Strain normal to the plane of Hf3WMo2C3N3 (P31m) as a function of biaxial strain in the (0001) plane

The aim here is to find the biaxial strain in the (0001) plane at which Hf3WMo2C3N3 (P31m) has a strain normal to the plane of -0.5 %, give or take 0.1 %. Each run uses MACE-MPA-0 in MACE. Runs can be done only at -2, -1, +1 and +2 %, and at no other settings.

At +2 %, the first result is -0.9 %. The current value is too low. It is known that a crystal that is stretched in a plane usually gets thinner across it, so -1 % is the sensible next setting. It gives 0.5 %. By a linear estimate from the last two points, the target sits at about +1.1 %. The run at +1 %, the closest available, gives -0.5 %. Close enough to -0.5 %, so no further runs are needed.